A crystal with the wanted mean nearest-neighbour distance among crystals of space group Cmm2

The question was which of 10 crystals of space group Cmm2 has a mean nearest-neighbour distance of 1.978 Å, within 0.030 Å. I calculated the mean nearest-neighbour distance one candidate at a time with r2SCAN+rVV10 in the unnamed code.

The mean atomic mass was already known for every candidate, as listed below.

```
candidate    mean atomic mass (u)
W2S3O3                         64
Hf2SiSnO8                      53
Mo2S3O3                        42
NbWMo2                        117
Ti2SiSnO8                      31
SiGe2SnO8                      35
AlGa3Bi2As2                   100
WMoTe4                        132
Zr2SiSnO8                      38
SiSnPb2O8                      57
```

The guide here was a trend from earlier results for crystals of space group Cmm2, in which a higher mean atomic mass mostly comes with a larger mean nearest-neighbour distance.

I started with Zr2SiSnO8, which gave 1.914 Å.

Since the result was too low, I moved to a crystal with a higher mean atomic mass, Mo2S3O3 (42 u), and got 1.973 Å.

That matches the target of 1.978 Å, so the search among the crystals ended here after two runs.